At what strain along [0001] under uniaxial stress is the transverse strain of SiGe3 (P-6m2) 0.37 %, to within 0.03 %? We find out with Tersoff calculations in LAMMPS. Runs are possible only at -2, -1, +1 and +2 %.

We start at -1 % and get 0.17 %. The value so far is too low. Since a crystal that is stretched in one direction usually shrinks across it, the next run uses -2 %. It gives 0.36 %. This lies within the tolerance, so the search ends after two runs.